The aim is to find, among 12 crystals of space group Cmmm that contain nitrogen, one whose formation energy comes to -1.85 eV/atom, within 0.05 eV/atom. I ran PBEsol in Quantum ESPRESSO for one candidate at a time. Earlier calculations give the mean nearest-neighbour distance for all candidates. I list them below.

```
candidate,mean nearest-neighbour distance (Å)
Nb2Cr3WN6,2.103
GaInN2,2.160
Zr3Nb2WN6,2.213
Zr6CN5,2.275
Zr4CN,2.264
ScAlIn2N4,2.182
Sc2GaInN4,2.186
HfTiN,2.119
Ta4CN3,2.172
YScAl2N4,2.189
YSc2InN4,2.296
Zr3HfN4,2.254
```

Among crystals of space group Cmmm that contain nitrogen, the earlier calculations mostly pair a larger mean nearest-neighbour distance with a lower formation energy. I applied this rule only to crystals of space group Cmmm that contain nitrogen when choosing the next candidate. I calculated Sc2GaInN4 first. The result was -0.99 eV/atom. Since the result was too high, the next candidate needed a larger mean nearest-neighbour distance. I chose Zr6CN5, with 2.275 Å, and got -1.82 eV/atom. This crystal is the one I was looking for, so the search ends here.